Among 10 crystals that contain oxygen, the task is to find one with a maximum zone-centre phonon frequency without LO shift of 1212.81 cm⁻¹, within 10.00 cm⁻¹. Candidates were run with MACE-MPA-0 in MACE, one by one.

The table lists the mean nearest-neighbour distance of the candidates, as obtained in earlier calculations.

| candidate | structure | mean nearest-neighbour distance (Å) |
|---|---|---|
| Ca2ZnCdO4 | Pmm2 | 2.29 |
| Al2O3 | C2/m | 1.80 |
| CaZnCd2O4 | P3m1 | 2.14 |
| HfCdAs2O8 | I-4m2 | 1.81 |
| MnPbO4 | Cmmm | 1.98 |
| ScPb2AsO6 | Fm-3m | 2.09 |
| SiCO4 | P2_1 | 1.42 |
| Li2Nb2CdO7 | I4/mmm | 2.06 |
| Sc2MoN2O2 | P-6m2 | 2.12 |
| NbCuAg2O4 | P-6m2 | 2.07 |

Within crystals that contain oxygen, the mean nearest-neighbour distance and the maximum zone-centre phonon frequency without LO shift have mostly moved in opposite directions in earlier results: a larger mean nearest-neighbour distance, a lower maximum zone-centre phonon frequency without LO shift. That helps decide where to look.

A first calculation for Al2O3 yields a maximum zone-centre phonon frequency without LO shift of 795.51 cm⁻¹.

The result lies below the target. We therefore moved to a smaller mean nearest-neighbour distance and tried SiCO4 (1.42 Å), which gives 1208.50 cm⁻¹.

The search is finished: this is the crystal that was sought, found after two runs.